### Adjusting the pressure to obtain a target maximum zone-centre phonon frequency without LO shift for ZnSnSb2 (I-42d)

We searched for the pressure that brought the maximum zone-centre phonon frequency without LO shift of ZnSnSb2 (I-42d) to 205.37 cm⁻¹, within 2.00 cm⁻¹, using MACE-MPA-0 calculations performed with MACE. The grid of settings comprised 0, 1, 2 and 4 GPa only.

Starting at 1 GPa, we obtained 195.83 cm⁻¹. The result fell short of the target. With only one point available, the direction of change was unknown, and a further run at 0 GPa gave 186.24 cm⁻¹. From the last two points, a linear estimate put the target at roughly 2.0 GPa. The closest setting, 2 GPa, was used next and gave 204.84 cm⁻¹. The result met the target of 205.37 cm⁻¹ within the tolerance, so no further runs were made.